This section looks for the strain along [0001] under uniaxial stress that brings the volume per atom of Bi7Sb (R3m) to 35.87 Å³ within 0.04 Å³. Each run is an r2SCAN calculation in VASP 6.6.1. Calculations are limited to this set: -2, -1, 0, +1 and +2 %.

Starting at 0 %, we obtain 36.09 Å³.

It helps to remember that stretching a crystal usually gives it more volume. Our value is too high, so -2 % is the next setting on the right side, and it gives 35.66 Å³.

A straight line through the last two runs reaches the target at about -1.0 %. The nearest setting available is -1 %, which gives 35.88 Å³.

This is within the tolerance of the target, so the search stops here.